For WS2 (single layer), we search for the biaxial strain in its plane that gives a maximum zone-centre phonon frequency without LO shift of 432.3 cm⁻¹, within 1.0 cm⁻¹, using revPBE as implemented in Quantum ESPRESSO 7.5. We compute this quantity only at -2, -1, 0, +1 and +2 %.

The first run, at +2 %, gives 411.9 cm⁻¹. Because the first run sits at an extreme setting and its value falls short of the target, every remaining candidate lies on one side. The next run uses 0 % and yields 422.7 cm⁻¹. A linear estimate from the last two runs puts the target near -1.8 %, so we run at -2 %, the closest available setting, and obtain 431.9 cm⁻¹. With this value inside the tolerance around the target of 432.3 cm⁻¹, the search concludes.

The table below lists all runs described above in the order in which we performed them.

```json
[
  {"strain (%)": 2, "max. phonon at Γ, no LO shift (cm⁻¹)": 411.9},
  {"strain (%)": 0, "max. phonon at Γ, no LO shift (cm⁻¹)": 422.7},
  {"strain (%)": -2, "max. phonon at Γ, no LO shift (cm⁻¹)": 431.9}
]
```